This section determines the biaxial strain in the (0001) plane that gives Sc5PtSb3 (P6_3/mcm) a density of 6.527 g/cm³, within 0.020 g/cm³, from MACE-MPA-0 calculations in MACE 0.3.16. The available settings are limited to -1.5, 0, +1.5 and +3 %.

The search begins at 0 %, which gives 6.661 g/cm³. The current value is too high. Since stretching a crystal usually lowers its density, the next run uses +3 % and gives 6.414 g/cm³.

The last two runs define a straight line that meets the target at about +1.6 %. We therefore calculate at +1.5 %, the nearest option, which gives 6.540 g/cm³. This lies within the tolerance of the target, and the search ends here.